Task: among 13 crystals that contain bismuth, locate one whose band gap lies within 0.1 eV of 1.6 eV. Each candidate gets its own HSE06 calculation in VASP 6.6.1. The structures come from an earlier relaxation with PBEsol, a different method from the one used here. The table below gives the mean atomic mass, known in advance, for each candidate.

| candidate | structure | mean atomic mass (u) |
|---|---|---|
| NaTi2BiO6 | I-42m | 42.37 |
| Bi4BrNO4 | C2/m | 99.38 |
| Mg5ZnBiAsP2 | Amm2 | 53.28 |
| Ba2TaBiO6 | Pmm2 | 76.06 |
| Sc2BiClO4 | P4/mmm | 49.79 |
| Al4BiSb3 | Pmm2 | 85.27 |
| BiSbTe4 | C2/m | 140.19 |
| LaAl2BiO6 | I-42m | 49.78 |
| Sc3BiO6 | R3 | 43.98 |
| Ca12Bi2Sb3PO3 | Fmm2 | 63.96 |
| NaTi2BiO6 | P4/mmm | 42.37 |
| ScBiO3 | R3m | 60.39 |
| Cs2AgBiBr6 | Fm-3m | 106.21 |

Among crystals that contain bismuth, a higher mean atomic mass mostly goes with a smaller band gap, according to earlier results. The search uses this to pick candidates.

We begin the search at Sc2BiClO4, which yields 3.5 eV. Above target, so a higher mean atomic mass is next: Al4BiSb3 (85.27 u) gives 1.6 eV. This is the crystal we want, and the search ends.